The biaxial strain in the (001) plane that brings the density of VInPb2O6 (Pmm2) to 7.983 g/cm³ ± 0.004 g/cm³ is sought, using LDA in CP2K 2026.2. The available settings are limited to -1, 0, +1 and +2 %. No other values can be run.

The search begins at 0 %, with a result of 8.025 g/cm³. The current value is too high, and stretching a crystal usually lowers its density. The search therefore moves to +1 %. The result there is 7.995 g/cm³. Not far enough yet. A run further on, at +2 %, gives 7.975 g/cm³. Look at +1 % and +2 %. No other setting lies between them. The target of 7.983 g/cm³ falls between their results. But both results miss the tolerance. So the search ends with +2 % as the closest, at 7.975 g/cm³. Drawing a straight line between the two results gives about +1.6 %.